## Finding the biaxial strain in the (0001) plane at which TaNbC2 (R-3m) has the desired strain normal to the plane

This search concerns TaNbC2 (R-3m): which biaxial strain in the (0001) plane brings its strain normal to the plane to 2.191 %, within 0.300 %? Each run is a calculation with PET-MAD-S 1.6 in UPET 0.3.1. Runs can be carried out at the following settings only: -3, -1.5, +1.5 and +3 %.

The initial run at +1.5 % gives a value of -1.448 %. As a crystal that is stretched in a plane usually gets thinner across it, and the present result is too low, the setting -3 % lies on the appropriate side. Its run gives 2.906 %.

The target lies between the results at -3 % and +1.5 %, so the next run is at -1.5 %, between the two. It gives 1.546 %. Neither -3 % nor -1.5 % gives a result within the tolerance, although the target of 2.191 % lies between them and no setting exists between the two. Of these, -1.5 % is closer, with 1.546 %. By a straight line between the two results, the target would be reached at about -2.2 %.

For reference, the runs are collected in the following table in the order carried out.

| strain (%) | normal strain (%) |
|---|---|
| 1.5 | -1.448 |
| -3 | 2.906 |
| -1.5 | 1.546 |